Search among 9 films with (100) faces that contain molybdenum for a surface energy of 2.3 J/m², tolerance 0.1 J/m². Method: PBE in VASP, one candidate per run.

Earlier calculations give the mean nearest-neighbour distance of each candidate:

| candidate | crystal structure | film | mean nearest-neighbour distance (Å) |
|---|---|---|---|
| CoNiCuMo(100) | I-4m2 | 7.2 Å | 2.4481 |
| CrMoO4(100) | Cmmm | 6.5 Å | 1.8711 |
| PtMo(100) | Pmma | 4.5 Å | 2.6209 |
| Al4RuMo(100) | Cmmm | 9.1 Å | 2.6201 |
| WMoN2(100) | Imm2 | 4.3 Å | 2.0930 |
| WMo3N2(100) | Imm2 | 6.3 Å | 2.0807 |
| MoO2(100) | P4_2/mnm | 11.7 Å | 1.9781 |
| W2MoSi6(100) | Fmmm | 6.8 Å | 2.5507 |
| TiMo3CN(100) | Imm2 | 8.5 Å | 2.0590 |

Earlier results on films with (100) faces that contain molybdenum are used here. In that group, the surface energy is mostly higher where the mean nearest-neighbour distance is larger.

We start with TiMo3CN(100). Result: 2.1 J/m². Below target. Next candidate: WMoN2(100), whose mean nearest-neighbour distance is larger at 2.0930 Å. Result: 1.9 J/m². WMoN2(100) went the wrong way. So the mean nearest-neighbour distance is not all that counts. We go on. With the result too low, a larger mean nearest-neighbour distance was called for, and W2MoSi6(100) (2.5507 Å) came next, giving 2.2 J/m². The target was 2.3 J/m². This crystal meets it, so the search stops.